**Pressure as a means of setting the mean nearest-neighbour distance of Li2Se (antifluorite)**

This study identifies, by calculation, the pressure required for the mean nearest-neighbour distance of Li2Se (antifluorite) to equal 2.51 Å within 0.01 Å. All runs use PBEsol as implemented in VASP. The settings considered here are limited to 0, 1.5, 3 and 6 GPa.

An initial run at 1.5 GPa yields 2.54 Å. The present value is too high. Because pressure usually brings the atoms closer together, the appropriate next setting is 6 GPa, and this yields 2.47 Å.

A linear estimate from the two latest runs gives approximately 3.4 GPa. Running at the nearest available setting, 3 GPa, yields 2.51 Å. The result agrees with 2.51 Å to within the tolerance, so the search ends here, after three runs in total.